This section looks for a formation energy of -0.69 eV/atom, to within 0.10 eV/atom, among 10 crystals of space group R3. The formation energy of each candidate is computed separately with PBEsol in GPAW 26.7.0.

Earlier calculations give the mean nearest-neighbour distance for every candidate, as shown in the following table.

```
candidate   mean nearest-neighbour distance (Å)
Ti2FeNiO6                                1.9184
Mg2Zn3CdO6                               1.9838
ZrTiCoNiO6                               1.9693
CaAlSnBO6                                1.6845
Fe3RuPb4                                 2.6347
Os4GeSn3                                 2.5614
ZrTiCd2O6                                2.0268
Li2WSnS6                                 2.3805
HfCd2GeO6                                1.9828
Zn3TeS2                                  2.3700
```

Among crystals of space group R3, a larger mean nearest-neighbour distance has mostly gone with a higher formation energy in earlier results, and the search uses this as a guide. The first candidate is Ti2FeNiO6, with a formation energy of -2.17 eV/atom. Being below the target, this calls for a larger mean nearest-neighbour distance. Zn3TeS2, at 2.3700 Å, gives -0.63 eV/atom. Zn3TeS2 meets the target with -0.63 eV/atom, after two runs.